Using the unnamed code with PBE, the Debye temperature is calculated for candidates from 10 crystals that contain lead, one at a time, until one reaches 224.80 K within 10.00 K. The candidates, with their previously known mean atomic masses, are these:

```
candidate                  mean atomic mass (u)
CdPb2TeSe2 (Immm)                         135.4
ScPb2SbO6 (P4/mmm)                         67.7
TiSnPb2O6 (P4mm)                           67.7
NiPtRh2Pb8 (P422)                         176.4
CdPbSe2 (R-3m)                            119.4
PbTiO3 (cubic perovskite)                  60.6
CdPbS2 (R-3m)                              95.9
PtRhPb4 (I422)                            187.8
Ge3Pb (P-4m2)                             106.3
Pb3Te2S (P-3m1)                           151.5
```

For crystals that contain lead, previous results indicate that the Debye temperature is mostly lower where the mean atomic mass is higher, and the search makes use of this.

First to be calculated is TiSnPb2O6, with a Debye temperature of 287.26 K.

With the value above the target, a candidate with a higher mean atomic mass is needed, and CdPbS2 (95.9 u) gives 218.38 K.

This is the crystal that was sought, and the search ends here.